This entry records a search among 13 crystals that contain aluminium for a band gap of 4.510 eV, within 0.200 eV. I run PBE in FLEUR MaX-R8.1 for one candidate at a time. I used structures relaxed with r2SCAN as input for these calculations. For each candidate the table gives the known mean atomic mass.

| candidate | structure | mean atomic mass (u) |
|---|---|---|
| VAl3 | I4/mmm | 32.97 |
| AlN | wurtzite | 20.49 |
| Al3P2N | P3m1 | 26.15 |
| ZnAl2S4 | I-4 | 35.37 |
| YAl2Si2 | P-3m1 | 39.81 |
| GaAlAs2 | P3m1 | 61.64 |
| AlIn2As3 | P3m1 | 80.23 |
| AlCdS2Cl | P2/m | 47.79 |
| TiAl3CuPt | Amm2 | 64.57 |
| AlCu2Ag2 | Immm | 73.96 |
| Zr10AlGaPb6 | P-31m | 125.12 |
| Al5BN6 | R3 | 19.15 |
| AlIn2SbP2 | I-4m2 | 73.39 |

In earlier results for crystals that contain aluminium, the mean atomic mass and the band gap mostly move in opposite directions, with a higher mean atomic mass usually meaning a smaller band gap. This guides my choice.

My first calculation is for AlIn2As3. The result is 0.210 eV. The result is too low. Next is Al5BN6, whose mean atomic mass is lower at 19.15 u, and it gives 4.478 eV. So this is the one, found after two runs.